For HfSn2S6 (P-3m1), the biaxial strain in the (0001) plane is adjusted until the minimum direct gap comes to 2.56 eV, within 0.02 eV. The minimum direct gap is calculated with GLLB-SC in GPAW. Geometries were taken from an r2SCAN+D3(BJ) relaxation done beforehand. Runs are available only at -3, -2, -1 and 0 %.

The first setting is 0 %. It gives 2.75 eV. The starting setting was the most extreme one available. Its value exceeded the target. Settings on the far side do not exist, so the search moved the other way. With -1 %, the value is 2.66 eV. A linear estimate from the last two runs puts the target near -2.1 %. The closest setting is -2 %, which gives 2.55 eV. The target of 2.56 eV is reached within the tolerance. The search ends here after three runs.